To find the biaxial strain in the (001) plane that brings the density of BeO (P4_2/mnm) to 2.79 g/cm³ (within 0.01 g/cm³), a series of PET-OMat-S calculations was run in UPET. Only the following settings can be checked: -2, -1, 0, +1 and +2 %.

A first calculation at +2 % returns 2.74 g/cm³. So far the value is too low, and stretching a crystal usually lowers its density. On that basis 0 % is next. Outcome: 2.83 g/cm³. Drawing a straight line through the last two results puts the target near +0.9 %. At +1 %, the nearest setting available, the result is 2.79 g/cm³. This lies within tolerance of the target of 2.79 g/cm³, and the search ends after three runs.